I look for the biaxial strain in the (001) plane at which the volume per atom of BaSrTiPbO6 (Pmm2) comes to 15.028 Å³, within 0.020 Å³, using PBE in the unnamed plane-wave code. My calculations cover 0, +0.8, +1.6 and +2.4 % and nothing else.

My first run is at +1.6 % and yields 14.908 Å³.
The last result was too low. Since stretching a crystal usually gives it more volume, the target lies toward +2.4 %, and that run gave 15.039 Å³.
The target is met at +2.4 %, with 15.039 Å³, after two runs.